Here is the question. At which shear strain between [110] and [001] does the mean nearest-neighbour distance of MnGa4 (Im-3m) reach 2.393 Å, within 0.001 Å? We answer it with r2SCAN calculations in VASP. The catch is that runs exist for 0, +1.5, +3 and +4.5 % and for nothing in between.

Start with 0 %. The value comes out at 2.402 Å. With the extreme setting yielding an excessive value in the first run, the remaining candidates all lie on a single side. The subsequent calculation at +3 % returns 2.396 Å. Use the last two points for a linear estimate. That gives about +4.5 %. The available setting nearest to it is +4.5 %, with 2.392 Å. This meets the target 2.393 Å within the tolerance. No more runs are needed.

Here are all the runs from above, in the order they were made.

```
strain (%)  mean nearest-neighbour distance (Å)
0                                         2.402
3                                         2.396
4.5                                       2.392
```